Among 12 crystals of space group P4/m, the search looks for a shear modulus of 23.5 GPa, within 3.0 GPa. Each candidate is calculated in turn with MACE-MPA-0 in MACE. Known mean nearest-neighbour distance of the candidates, from earlier calculations, is listed below.

| candidate | mean nearest-neighbour distance (Å) |
|---|---|
| Li2VBiO6 | 2.02 |
| Fe5NiRh4 | 2.55 |
| ZrNbPb2O6 | 2.20 |
| Na2TaNbO6 | 2.11 |
| Sr2ZrSnO6 | 2.20 |
| Ti4NbRu5 | 2.66 |
| Y4AlPd4Bi | 2.86 |
| Sc8AlInN10 | 2.19 |
| Fe5Rh4Ir | 2.61 |
| ReWS6 | 2.28 |
| Sr2ZrPbO6 | 2.23 |
| Fe5CuRh4 | 2.57 |

Guide for crystals of space group P4/m, from earlier results: a larger mean nearest-neighbour distance mostly comes with a lower shear modulus.

1. Fe5Rh4Ir is run first and yields 56.8 GPa.
2. The result exceeds the target, so the search moves to a larger mean nearest-neighbour distance: Y4AlPd4Bi (2.86 Å) yields 23.8 GPa.

The match to 23.5 GPa identifies this crystal as the one sought. Two runs were made in all.